The aim is to find the pressure at which the change in volume per atom of TaSe2 (R3m) reaches -6.8 %, within 0.4 %. Calculations with r2SCAN+D3(BJ) in GPAW answer this. Only the settings 2, 4, 6 and 8 GPa were available for the runs.

We begin at 8 GPa. The result is -11.3 %. Since the first setting lies at one end of the range, a result that is too low leaves only one side open. The search moves to 4 GPa. This run gives -6.9 %. The result falls within the tolerance. In total, the search took two runs.